Choosing the biaxial strain in the (001) plane that gives HfTiMoN3 (Imm2) a wanted volume per atom

The task is to find the biaxial strain in the (001) plane that gives HfTiMoN3 (Imm2) a volume per atom of 10.564 Å³. The result may differ from the target by 0.020 Å³. Each run uses PET-MAD-S 1.6 in UPET 0.3.1. Calculations are available only at 0, +1, +2 and +3 %.

The first setting tried is 0 %. The calculation gives 10.470 Å³.

The last value was too low. It is known that stretching a crystal usually gives it more volume. We therefore try +2 %. With this setting the result is 10.680 Å³.

Drawing a straight line through the last two results gives about +0.9 % for the target. The nearest setting available is +1 %. It yields 10.572 Å³.

The result lies within the tolerance. The search took three runs in total.